I looked for a crystal among 12 crystals of three elements with a minimum direct gap of 1.513 eV within 0.050 eV, calculating one candidate at a time with r2SCAN+D4 in the unnamed plane-wave code. Below is the volume per atom of each candidate, taken from earlier calculations.

\begin{tabular}{lrr}
\hline
candidate & structure & volume per atom (Å³) \\
\hline
InAlN2 & R-3m & 10.337 \\
Al2In3P5 & I-4m2 & 23.311 \\
Ba2Cu2O3 & C2/m & 20.885 \\
Zn3CdS4 & P3m1 & 20.697 \\
Ga3AlN4 & C2/m & 9.007 \\
Al3InAs4 & P-43m & 23.899 \\
SrCu2O2 & I4\_1/amd & 14.418 \\
Cs2BaSi4 & Ima2 & 35.056 \\
CaMg2N2 & P-3m1 & 12.965 \\
Mg2Zn3Te5 & R3m & 30.215 \\
Mg2Cd3S5 & I-4m2 & 23.994 \\
Ga2In5P7 & R3m & 23.930 \\
\hline
\end{tabular}

In earlier results for crystals of three elements, the minimum direct gap was mostly smaller where the volume per atom was larger. I took this as the guide for the search.

The first candidate is Al3InAs4, with a minimum direct gap of 1.914 eV. The value is too high, so a larger volume per atom is needed. Mg2Zn3Te5, at 30.215 Å³, gives 1.967 eV. Against the rule of thumb, Mg2Zn3Te5 moved the value away from the target. The volume per atom evidently does not decide alone. I continued from there. Since the value is too high, the next choice is Cs2BaSi4, whose volume per atom is larger at 35.056 Å³. The result is 1.495 eV. This is the crystal in question. The search is finished after three runs.